This entry looks for a band gap of 0.489 eV, to within 0.040 eV, among 9 sheets that contain zirconium, calculating one candidate at a time with vdW-DF-C09 in SIESTA. From earlier runs, the mean nearest-neighbour distance of each candidate is as follows.

| candidate | form | mean nearest-neighbour distance (Å) |
|---|---|---|
| Zr3SnS8 | single layer | 2.57 |
| ZrTeSe | 2 layers | 2.76 |
| ZrSeS | 3 layers | 2.60 |
| SrZrTe6 | 2 layers | 3.10 |
| ZrHf2S6 | single layer | 2.54 |
| ZrHf2Se6 | 2 layers | 2.67 |
| ZrSnSe3S | single layer | 2.62 |
| ZrWSe4 | single layer | 2.60 |
| ZrNCl | single layer | 2.33 |

For sheets that contain zirconium, past results show a larger mean nearest-neighbour distance usually together with a smaller band gap. Candidates are picked accordingly.

1. For Zr3SnS8, the first candidate, the calculated band gap is 0.000 eV.
2. With the value too low, ZrNCl comes next for its smaller mean nearest-neighbour distance of 2.33 Å, and it gives 1.828 eV.
3. A linear estimate from the last two results places the target near a mean nearest-neighbour distance of 2.51 Å. The closest remaining candidate is ZrHf2S6 (2.54 Å), which gives 1.012 eV.

No crystal found for the target of 0.489 eV. According to the guiding rule and the results collected, a suitable crystal would have its mean nearest-neighbour distance somewhere from 2.54 Å to 2.57 Å. None of the remaining untried candidates has a mean nearest-neighbour distance in that window. Closest was Zr3SnS8, at 0.000 eV.